Problem: which of 13 crystals that contain zinc has a minimum direct gap of 0.42 eV, to within 0.08 eV? We calculate the minimum direct gap with SCAN in GPAW 26.7.0, one candidate at a time. Each crystal structure was first relaxed with PBEsol, and the calculations started from these geometries.

The table lists the mean atomic mass of the candidates, which is known in advance.

```
candidate    structure  mean atomic mass (u)
ZnGeO3             R-3                  37.2
MgZnO2            P3m1                  30.4
Mg2ZnCdSe4          Pm                  67.8
HgZnTe2          P-4m2                 130.3
Zn2CdS3          I-4m2                  56.6
ZnCdHgSe3         P3m1                 102.5
ZnO           wurtzite                  40.7
ZnCd3Te2Se2         Pm                 102.0
Cu2ZnSnS4        I-42m                  54.9
MgZn2Te3         I-4m2                  89.6
TaZn2BAs4          I-4                  77.8
MgZnTe2           P3m1                  86.2
MgZn2SeS2         P3m1                  49.7
```

In earlier work on crystals that contain zinc, crystals with a higher mean atomic mass mostly had a smaller minimum direct gap. We rely on this trend, within crystals that contain zinc, to pick the next candidate.

1. Starting with MgZn2Te3, we find a minimum direct gap of 1.93 eV.
2. That is too high, so the next candidate has a higher mean atomic mass: HgZnTe2, with 130.3 u. It gives 0.27 eV.
3. The result is below target, so ZnCdHgSe3, with a lower mean atomic mass of 102.5 u, is next. It gives 0.34 eV.

The search ends here, since this is the crystal we wanted.